Dependence of the basal-plane lattice thermal conductivity at 300 K of CdZnS2 (P-4m2) on pressure

Problem: find the pressure at which the basal-plane lattice thermal conductivity at 300 K of CdZnS2 (P-4m2) reaches 13.7 W/(m K) within 0.1 W/(m K). The basal-plane lattice thermal conductivity at 300 K is calculated with PBEsol in VASP 6.6.1. The set of permitted settings is restricted to 0, 0.5, 1 and 2 GPa.

At 0 GPa the calculation yields 14.7 W/(m K). With 1 GPa, the next run gives 14.4 W/(m K). This setting was chosen because the first run, made at the outermost available setting, gave a value above the target, which leaves settings on one side only.

The last step moved in the right direction but not far enough, so the next run is at 2 GPa, further on. It gives 13.7 W/(m K). The tolerance is met, and no further runs are needed. The search took three runs.